# Screening crystals of space group P-6m2 by density of states near the Fermi level

Among 13 crystals of space group P-6m2, one with a density of states near the Fermi level of 0.907 states/eV per atom is sought, within 0.030 states/eV per atom. The density of states near the Fermi level comes from r2SCAN runs in VASP 6.6.1, one candidate after the other. Atomic positions and cells were first relaxed with rev-vdW-DF2. Each candidate's mean atomic mass, known beforehand, is given below.

\begin{tabular}{lr}
\hline
candidate & mean atomic mass (u) \\
\hline
MoAsI & 99.3 \\
MoSbI & 114.9 \\
CrPI & 70.0 \\
TaReTe4 & 146.3 \\
VReTe2Se2 & 108.4 \\
CrSbI & 100.2 \\
TaNbTe4 & 130.7 \\
TiReS4 & 60.4 \\
MoPI & 84.6 \\
GeSn2C & 80.5 \\
MoBiI & 143.9 \\
ScBN2 & 20.9 \\
BeSiP2 & 24.8 \\
\hline
\end{tabular}

The choice is guided by earlier results for crystals of space group P-6m2: where the mean atomic mass is higher, the density of states near the Fermi level is mostly higher as well. For CrSbI, the first candidate, the density of states near the Fermi level comes out as 0.754 states/eV per atom. The last result is too low. A higher mean atomic mass points to TaNbTe4 (130.7 u), which gives 0.926 states/eV per atom. This is the crystal that was looked for, so the search ends.